**Which of the tungsten-doped crystals that contain carbon has the wanted substitution energy**

The task is to find, among 14 tungsten-doped crystals that contain carbon, a crystal with a substitution energy of 1.992 eV, to within 0.100 eV. Each candidate is calculated separately with r2SCAN in VASP. Earlier calculations provide a useful starting point. The table lists the distance to the site's neighbours of every candidate.

| candidate | crystal structure | defect | mean distance to neighbours (Å) |
|---|---|---|---|
| LiMoC2 | R-3m | W-doped, cell of 28 atoms | 2.0988 |
| TiC | rock salt | W-doped, cell of 32 atoms | 2.1533 |
| ZrNbC2 | R-3m | W-doped, cell of 28 atoms | 2.2237 |
| HfTi2CN2 | P3m1 | W-doped, cell of 24 atoms | 2.2070 |
| ZrHfCN | R3m | W-doped, cell of 28 atoms | 2.2916 |
| Zr2Hf2CN3 | R-3m | W-doped, cell of 32 atoms | 2.2917 |
| Zr2NbC2N | P-3m1 | W-doped, cell of 24 atoms | 2.2483 |
| Nb2Cr2CN | P4mm | W-doped, cell of 24 atoms | 2.1791 |
| Ta4NbC5 | C2/m | W-doped, cell of 30 atoms | 2.2292 |
| TaNbC | P3m1 | W-doped, cell of 27 atoms | 2.1561 |
| Hf4CN | Cmmm | W-doped, cell of 24 atoms | 2.1650 |
| ZrC | rock salt | W-doped, cell of 32 atoms | 2.2536 |
| GaMo2C | P6_3/mmc | W-doped, cell of 32 atoms | 2.1033 |
| TaNb2C3 | P-3m1 | W-doped, cell of 24 atoms | 2.2172 |

Earlier results for tungsten-doped crystals that contain carbon show that those with a larger distance to the site's neighbours mostly have a higher substitution energy. We use this to guide the choice. The search opens with W-doped ZrNbC2, whose substitution energy turns out to be 1.547 eV. The result falls short of the target. So we look for a larger distance to the site's neighbours and take W-doped ZrC, with 2.2536 Å. Its result is 1.935 eV. This is within the tolerance of the target, so this crystal is the one we were looking for.